The aim here is to find which of 12 crystals of space group Pbcn has a lattice parameter c of 4.904 Å within 0.040 Å, calculating the lattice parameter c with PBE in Quantum ESPRESSO for one candidate at a time. Known values of the mean atomic mass for all candidates are collected in the following table.

```
candidate  mean atomic mass (u)
In2O3                     55.53
CdF2                      50.14
Y2O3                      45.16
TiO2                      26.62
W2B                      126.16
Mn2N                      41.29
ZrO2                      41.07
La2O3                     65.16
ZnF2                      34.46
TaAlO4                    45.32
V2C                       37.96
SnO2                      50.24
```

Earlier results for crystals of space group Pbcn show that those with a higher mean atomic mass mostly have a larger lattice parameter c, and this guided the choice of candidates.

For ZnF2, the first candidate, the calculated lattice parameter c is 5.220 Å. To bring the value down, the search moves to a lower mean atomic mass and takes TiO2 (26.62 u), which gives 4.927 Å. This is the crystal the search was looking for, so no further candidates were examined.